# Selection of a crystal from crystals that contain selenium by its minimum direct gap

We search among 16 crystals that contain selenium for a crystal with a minimum direct gap of 5.222 eV, within 0.100 eV. We calculate the minimum direct gap for one candidate at a time with TASK in GPAW. We relax all crystal structures with r2SCAN before these calculations.

The table below lists the mean atomic mass, which we know in advance for all candidates.

\begin{tabular}{lrr}
\hline
candidate & structure & mean atomic mass (u) \\
\hline
ZnSe & zinc blende & 72.18 \\
InCuSe2 & I-42d & 84.08 \\
BeCdSeS & Pmm2 & 58.11 \\
GaCuSiSe4 & I-4 & 68.18 \\
Ge5SnTeSe5 & P3m1 & 83.69 \\
MgHg3Se4 & Pm & 117.74 \\
Pb2SeS & P-4m2 & 131.36 \\
GaAgSiSe4 & I-4 & 74.51 \\
Ag2Se & Cmcm & 98.24 \\
ZrSe2 & I-42d & 83.06 \\
Ge8Te3Se2S3 & C2/m & 76.12 \\
Zn2BeSe2S & Imm2 & 54.96 \\
AgBSe2 & I-42d & 69.16 \\
GaAuSiSe4 & I-4 & 87.24 \\
Ca2SeS & P-4m2 & 47.80 \\
MgZn2Se2S & Imm2 & 57.51 \\
\hline
\end{tabular}

The choice of candidates follows a trend seen in earlier results for crystals that contain selenium. In these, a higher mean atomic mass usually comes with a smaller minimum direct gap. For MgZn2Se2S, the first candidate, the calculation gives 3.460 eV. A lower mean atomic mass should raise the result, so we calculate Ca2SeS, with 47.80 u, and find 5.254 eV. The value matches the target of 5.222 eV within the tolerance, so this crystal ends the search after two runs.